This memo describes a search for the biaxial strain in the (0001) plane at which CrCuS2 (R3m) has a volume per atom of 17.01 Å³, within 0.03 Å³. Each run is a calculation with r2SCAN in VASP 6.6.1. Only the settings 0, +1, +2 and +3 % can be used for the calculations.

The search begins at 0 %. The result is 16.33 Å³. So far the result is too low. It is known that stretching a crystal usually gives it more volume, and this points to +1 % as the next setting. That run gives 16.55 Å³. From the last two runs, a linear estimate places the target near +3.1 %. The run at +3 %, the nearest available setting, gives 17.01 Å³. The value falls within the tolerance of the target, which completes the search in three runs.